The biaxial strain in the (0001) plane is varied for AlP (wurtzite). The aim is a mean nearest-neighbour distance of 2.380 Å, with a tolerance of 0.001 Å. VASP 6.6.1 computes each run with r2SCAN. Only the following settings can be computed: -1, 0, +1 and +2 %.

We start at 0 %. The result is 2.367 Å. The value so far is too low. We know that stretching a crystal usually moves its atoms apart. The next setting is therefore +1 %. It gives 2.380 Å. This is within the tolerance. The search ends.